## Screening crystals that contain palladium for a target product of resistivity and mean free path

Which of 9 crystals that contain palladium has a product of resistivity and mean free path of 3.95 ×10⁻¹⁶ Ω m², within 0.30 ×10⁻¹⁶ Ω m²? The product of resistivity and mean free path is calculated with PBEsol in VASP, one candidate at a time.

The Fermi velocity of each candidate is known from earlier calculations, as listed below.

```
candidate   structure  mean Fermi velocity (×10⁵ m/s)
Ni2Pd            Immm                            2.47
LaPd             Cmcm                            4.97
PdPt2          I4/mmm                            3.42
LiPd3      Cu3Au type                            3.27
NiPd            P-3m1                            2.06
TaPd2            Immm                            5.24
Cu3Pd          I4/mmm                            7.84
LiGa2Pd       Heusler                           10.66
PdPt2           P-3m1                            3.55
```

The choice is guided by earlier results for crystals that contain palladium: where the Fermi velocity is higher, the product of resistivity and mean free path is mostly larger too.

For LiGa2Pd, the first candidate, the product of resistivity and mean free path is 11.07 ×10⁻¹⁶ Ω m².

Above target, so the search moves to a lower Fermi velocity: PdPt2 (P-3m1) at 3.55 ×10⁵ m/s gives 4.01 ×10⁻¹⁶ Ω m².

This is the crystal that was looked for. It meets 3.95 ×10⁻¹⁶ Ω m², and the search needed two runs.